We searched 9 crystals of space group Cmmm for a density of states near the Fermi level of 0.10 states/eV per atom (within 0.02 states/eV per atom). The density of states near the Fermi level of each candidate was computed in turn with HSE03 in the unnamed plane-wave code.

The following table collects the volume per atom for each candidate, as obtained in earlier calculations.

```
candidate  volume per atom (Å³)
AlWO4                     9.856
ZrNb3C4                  11.454
AlWSe4                   22.397
ZrTi3C4                  10.751
HfW2N                    14.552
ZrHf3C4                  12.609
HfTi2N                   14.774
ZrTa3C4                  11.415
HfMo2N                   14.403
```

For crystals of space group Cmmm, earlier results indicate that the density of states near the Fermi level is mostly higher where the volume per atom is larger. We rely on this when choosing candidates.

First in line is ZrNb3C4. Its density of states near the Fermi level is 0.30 states/eV per atom. The value lies above the target, so we move to ZrTi3C4, whose smaller volume per atom of 10.751 Å³ should help. It gives 0.10 states/eV per atom. That result lies within the tolerance, which makes this crystal the one sought. The search took two runs in total.